We searched 10 crystals that contain nitrogen for one with an estimated Vickers hardness of 6.84 GPa (within 1.00 GPa). Candidates were calculated one after another with PET-OMAD-S in UPET 0.3.1. Each candidate's mean nearest-neighbour distance had been calculated earlier. These values are given below.

```
candidate  structure  mean nearest-neighbour distance (Å)
B2PN           P-4m2                                 1.73
GaB3N4         P-43m                                 1.65
In8As4P3N        R3m                                 2.45
SiGe4SnN8        R3m                                 1.93
Ga3BN4         P-43m                                 1.75
AlGaPN          P3m1                                 2.04
Ga3InN4        P-43m                                 1.99
Si2CN4        P2_1/m                                 1.58
Al6As5N         P31m                                 2.22
In4As3N        P-43m                                 2.39
```

Earlier results had shown that, for crystals that contain nitrogen, the mean nearest-neighbour distance and estimated Vickers hardness mostly move in opposite directions, a larger mean nearest-neighbour distance going with a lower estimated Vickers hardness. This informed the choice. A first calculation for Ga3InN4 gave 12.47 GPa. Too high. The next candidate, Al6As5N, had a larger mean nearest-neighbour distance of 2.22 Å and came out at 6.26 GPa. So this was the crystal in question, found after two runs.